The search covers 13 crystals that contain aluminium, looking for a volume per atom of 31.6 Å³ with a tolerance of 0.6 Å³. Each candidate is calculated separately with PBE in VASP. The search can draw on the mean atomic mass, which is known for every candidate:

```
candidate	mean atomic mass (u)
AlGaAg2O4 (P-3m1)	47.06
AlGa2B3P3N3 (P31m)	27.82
AlGa4In3O12 (P-3m1)	42.12
Al2CuPt (P4mm)	78.15
LuYAl2O6 (Pmma)	41.38
LiAlO2 (P6_3/mmc)	16.48
Tm2Al3Co14 (R-3m)	65.47
Al5Bi2Sb3 (R3m)	91.81
Al2GaF9 (P-3m1)	24.56
Al4As3N (I-42m)	43.34
ScAl3N4 (P-43m)	22.74
GaAlAs2 (C2)	61.64
Al2Sn (antifluorite)	57.56
```

The choice is guided by earlier results for crystals that contain aluminium: in these, a higher mean atomic mass mostly comes with a larger volume per atom.

First, LiAlO2 is calculated, giving a volume per atom of 10.0 Å³.

The next candidate, Al5Bi2Sb3, has a higher mean atomic mass of 91.81 u, chosen because the last result was too low. Its result is 31.4 Å³.

This crystal is the one sought, which ends the search after two runs.